This report tracks a search: we vary the pressure for Re (hcp) until its shortest interatomic distance reaches 2.644 Å within 0.008 Å, calculating with PBEsol in the unnamed code. At present the workflow accepts just the settings -2, 0, 3, 7, 50, 75 and 100 GPa.

We begin with a run at 0 GPa, which gives 2.730 Å.

The result so far is too high. Since pressure usually brings the atoms closer together, the search moves to 3 GPa, which gives 2.723 Å.

A straight line through the last two runs reaches the target at about 36.9 GPa. The nearest available setting is 50 GPa, and it gives 2.639 Å.

This is within the tolerance, so the search ends.